This study addressed the pressure required for a band gap of 0.327 eV in Si (Cmcm), within 0.007 eV. The band gap was calculated with LDA using Quantum ESPRESSO. All calculations used structures previously relaxed with PBE. Only the settings 0, 2, 4, 6 and 8 GPa were available for the calculations.

A first calculation was performed at 0 GPa and yielded 0.436 eV. With the first result too high at an end of the available range, all remaining candidates lay on a single side. 4 GPa was tried next and gave 0.348 eV. The previous step moved toward the target without reaching it. A run further along, at 6 GPa, yielded 0.325 eV. With this value within the tolerance, the search ended.